### Searching among crystals of the NiAs type for a crystal with a chosen longitudinal speed of sound

The search covers 10 crystals of the NiAs type and looks for a longitudinal speed of sound of 4.21 km/s, allowing 0.10 km/s. Candidates are calculated singly with PBEsol, using VASP.

Each candidate's mean nearest-neighbour distance has been calculated before, and the table below summarizes these results.

\begin{tabular}{lr}
\hline
candidate & mean nearest-neighbour distance (Å) \\
\hline
AlAg & 2.7698 \\
AlN & 2.0381 \\
WP & 2.4493 \\
CoAs & 2.3756 \\
VP & 2.3699 \\
CoSb & 2.5514 \\
HfC & 2.3495 \\
AlSb & 2.8510 \\
YSb & 3.0942 \\
SiGe & 2.6046 \\
\hline
\end{tabular}

The choice is guided by earlier results for crystals of the NiAs type, where the longitudinal speed of sound is mostly lower when the mean nearest-neighbour distance is larger.

The first candidate is CoSb, whose longitudinal speed of sound comes out as 5.24 km/s. With the last result too high, AlAg is chosen next for its larger mean nearest-neighbour distance of 2.7698 Å. Its calculation gives 4.60 km/s. The linear estimate from the last two results is a mean nearest-neighbour distance of about 2.9029 Å. Among those left, AlSb lies closest (2.8510 Å) and gives 4.22 km/s. This crystal is therefore the one the search was looking for, and the search ends after three runs.